The question was which of these 14 crystals with the Heusler structure that contain ruthenium reaches an elastic constant C11 of 147.62 GPa, give or take 7.00 GPa. I worked through them one by one with PET-OMat-S in UPET 0.3.1. Here is the formation energy for each candidate, taken from earlier calculations:

| candidate | formation energy (eV/atom) |
|---|---|
| AlNi2Ru | −0.16 |
| AlCu2Ru | −0.03 |
| AlRu2Mo | −0.31 |
| Al2CoRu | −0.63 |
| Ni2RuGe | 0.09 |
| VFeRu2 | −0.09 |
| FeRu2Sn | 0.01 |
| GaNi2Ru | 0.00 |
| TiTaRu2 | −0.54 |
| LiGa2Ru | −0.34 |
| Ni2RuPb | 0.43 |
| TaAlRu2 | −0.72 |
| AlCo2Ru | −0.14 |
| LiCd2Ru | 0.08 |

From what we already know about crystals with the Heusler structure that contain ruthenium, a lower elastic constant C11 usually comes with a higher formation energy. That guided the next pick.

I began with AlNi2Ru and found an elastic constant C11 of 155.87 GPa.

Too high. Next I took AlCo2Ru, whose formation energy is higher (−0.14 eV/atom), and got 205.17 GPa.

AlCo2Ru went the wrong way, contrary to what I expected from its formation energy. So formation energy is only part of the picture, and I continued. To bring the value down, a crystal with a higher formation energy is needed. LiCd2Ru, with 0.08 eV/atom, gives 102.46 GPa.

The last two points, on a straight line, suggest a formation energy of about −0.02 eV/atom. Among those left, AlCu2Ru is nearest with −0.03 eV/atom. It came out at 159.11 GPa.

From a linear estimate based on the last two results, the target should be near a formation energy of −0.01 eV/atom. The closest remaining candidate is GaNi2Ru, at 0.00 eV/atom, which gave 150.14 GPa.

So this is the crystal I was looking for, and I stopped after five runs.